For Al5GaAs6 (Pmm2), I'm looking for the biaxial strain in the (001) plane that gives a volume per atom of 22.9 Å³ ± 0.1 Å³, using LDA in GPAW. The settings we could run are -1.2, 0, +1.2 and +2.4 %. Nothing in between was computed.

The first calculation, at 0 %, gives 22.4 Å³.

Stretching a crystal usually gives it more volume. Given that the value is too low, +1.2 % is the sensible next setting, and it gives 22.6 Å³.

The last two runs, joined by a straight line, hit the target at roughly +3.0 %. +2.4 % is the nearest setting I can use, and it gives 22.9 Å³.

That is within the tolerance, so the search stops here.